### A search among crystals that contain chromium for a given formation energy

Among 12 crystals that contain chromium, a crystal is sought whose formation energy is −1.6607 eV/atom, to within 0.0700 eV/atom. For this purpose the formation energy is calculated candidate by candidate with PBEsol using SIESTA. Values of the mean atomic mass, known beforehand for every candidate, are collected in the following table.

| candidate | structure | mean atomic mass (u) |
|---|---|---|
| HfTiCrN3 | I4mm | 53 |
| TiCrCuS4 | Imma | 42 |
| CrFeTe2 | Pmmn | 91 |
| Cr2In | I4/mmm | 73 |
| Ta2Nb2CrN5 | C2/m | 67 |
| CrTe | NiAs type | 90 |
| CrWN2 | P3m1 | 66 |
| CrWCN | I-4m2 | 65 |
| TiCrN2 | P4/mmm | 32 |
| Nb2Cr3WN6 | Cmmm | 51 |
| ZrCrN2 | P4/mmm | 43 |
| Mg4Cr4P4BrCl3 | Imm2 | 38 |

In earlier results for crystals that contain chromium, the formation energy mostly rises with the mean atomic mass, a higher mean atomic mass going with a higher formation energy. This trend guides the selection. The search begins with Ta2Nb2CrN5, and its formation energy is found to be −1.2464 eV/atom. Since the value exceeds the target, a candidate with a lower mean atomic mass is chosen, namely HfTiCrN3 (53 u). The calculation yields −1.6975 eV/atom. The target of −1.6607 eV/atom is met within the tolerance, and the search among the crystals ends here.